Which of these 12 lanthanum-doped crystals has a change in volume per atom of 0.86 %, give or take 0.20 %? We work through them one by one with PET-OMat-S runs in UPET.

Earlier calculations give the distance to the site's neighbours for all candidates, collected in this table.

| candidate | crystal structure | defect | mean distance to neighbours (Å) |
|---|---|---|---|
| SrAl4 | I4/mmm | La-doped, cell of 25 atoms | 3.4794 |
| Sr2ZrHfO6 | I4/m | La-doped, cell of 40 atoms | 2.6465 |
| Ba3SrNb2O9 | P-3m1 | La-doped, cell of 30 atoms | 2.8829 |
| ZrO2 | rutile | La-doped, cell of 24 atoms | 2.3541 |
| SrPt2 | cubic Laves | La-doped, cell of 24 atoms | 3.2904 |
| ScBiO3 | R3c | La-doped, cell of 30 atoms | 2.3968 |
| YRu2Si2 | I4/mmm | La-doped, cell of 25 atoms | 3.2593 |
| Ca5P8 | C2/m | La-doped, cell of 26 atoms | 3.0806 |
| Gd2O3 | P-3m1 | La-doped, cell of 30 atoms | 2.4978 |
| SrSi2 | P4_132 | La-doped, cell of 48 atoms | 3.2634 |
| Pa3Sb4 | I-43d | La-doped, cell of 28 atoms | 3.2477 |
| CaH2 | Pnma | La-doped, cell of 24 atoms | 2.4271 |

Earlier work on lanthanum-doped crystals suggests a rule of thumb: where the distance to the site's neighbours is larger, the change in volume per atom is mostly smaller. We follow it here.

We started with La-doped SrAl4. Its change in volume per atom comes out at -1.03 %. Below target. Next is La-doped Ca5P8, with a smaller distance to the site's neighbours (3.0806 Å). Result: 0.93 %. This is the crystal we were looking for, found after two runs.